We are given 10 films with (110) faces and wish to find one whose work function lies within 0.060 eV of 5.109 eV. The work function is computed for a single candidate at a time, with PBEsol in VASP 6.6.1. The following table lists the mean nearest-neighbour distance of the candidates, as found in earlier calculations.

```
candidate      crystal structure                     film  mean nearest-neighbour distance (Å)
Ni4W(110)                   I4/m                   12.0 Å                               2.4705
GaInPt(110)         half-Heusler                    4.4 Å                               2.5449
CaB6(110)                  Pm-3m                    8.8 Å                               1.8429
MnNi(110)              CsCl type                    6.1 Å                               2.4320
AlSn2As3(110)                  –  12 Å, Al at the surface                               2.6546
ZnAlPd(110)         half-Heusler                   10.4 Å                               2.4959
Co2NiPd(110)                Pmmm                    8.3 Å                               2.4085
YHg(110)               CsCl type                   15.6 Å                               3.1429
WSi2(110)                 I4/mmm                    9.1 Å                               2.5234
La2Ni3(110)                 Cmce                    8.8 Å                               2.4944
```

For films with (110) faces, earlier results indicate that the work function is mostly smaller where the mean nearest-neighbour distance is larger. We let this steer the search. Starting with WSi2(110), the calculation gives 4.416 eV. The target has not been reached, and so the next choice is Co2NiPd(110), with a smaller mean nearest-neighbour distance (2.4085 Å). This gives 5.110 eV. That matches the target of 5.109 eV, so this crystal is the one sought.